We look for a crystal among 13 crystals of space group R3m with a volume per atom of 25.15 Å³, to within 0.60 Å³. Each run covers one candidate, with PBEsol in VASP. Each candidate's mean atomic mass is known beforehand:

```
candidate	mean atomic mass (u)
TiTaNb2Ru8	101.9
Al2In2AsP3	56.4
GaCuTeS	73.2
InCuO3	45.3
SnPb3Te2Se2	144.2
In4CdP4S	72.8
AlGa3P3N	42.9
B5As2N3	24.6
Ti3VWC5	43.8
Cd2Hg5S7	103.7
Zr2Nb2VN5	48.9
BaTiS3	56.3
Hf4CrCN4	83.4
```

Among crystals of space group R3m, a higher mean atomic mass has mostly gone with a larger volume per atom in earlier results, and the choice follows this. The first candidate is TiTaNb2Ru8, with a volume per atom of 15.06 Å³. The value falls short, so we choose a higher mean atomic mass. SnPb3Te2Se2, with 144.2 u, gives 30.26 Å³. The result is above the target, so the next candidate has a lower mean atomic mass. Cd2Hg5S7, at 103.7 u, gives 25.32 Å³. With the target, 25.15 Å³, met, this is the crystal sought. The search ends after three runs.